Target longitudinal speed of sound: 4.501 km/s, within 0.100 km/s. Candidates: 9 crystals of three elements. Calculated one by one, MACE-MPA-0, MACE. Earlier calculations give the volume per atom of each candidate. They are listed below.

\begin{tabular}{lrr}
\hline
candidate & structure & volume per atom (Å³) \\
\hline
TiRu3O8 & C2/m & 10.9 \\
Hf2VN3 & P2/m & 10.9 \\
CoNi3Pd2 & Amm2 & 12.6 \\
CoRu2Mo & P4/mmm & 13.5 \\
Ag3Ru3Mo2 & Amm2 & 15.7 \\
LuNiBi & half-Heusler & 21.9 \\
PdPtTe2 & P-3m1 & 22.5 \\
In4Ni3Pt & R3 & 16.7 \\
BaPd2P2 & I4/mmm & 19.3 \\
\hline
\end{tabular}

Earlier results on crystals of three elements: as the volume per atom rises, the longitudinal speed of sound mostly falls. A larger volume per atom usually means a lower longitudinal speed of sound. This guides which candidate to try.

1. First calculation, LuNiBi: 3.789 km/s.
2. Too low a result points to a smaller volume per atom, and BaPd2P2, at 19.3 Å³, is calculated next, yielding 4.493 km/s.

This is the one. We stop here.